At which biaxial strain in the (110) plane does the strain normal to the plane of SrCl2 (fluorite) come to 0.956 %, within 0.100 %? Calculations with PET-MAD-S 1.6 in UPET give the answer. Results can be looked up for the settings -1, -0.5, +0.5 and +1 %, but not for any intermediate setting.

At +1 %, the first run gives −1.032 %. At this point the result is too low. It is known that a crystal that is stretched in a plane usually gets thinner across it. The search therefore continues with +0.5 %, and the value becomes −0.525 %. The last two runs, joined by a straight line, point to about −0.96 %. The nearest available setting is −1 %. It gives 1.006 %. This meets the target within the tolerance. In total the search took three runs.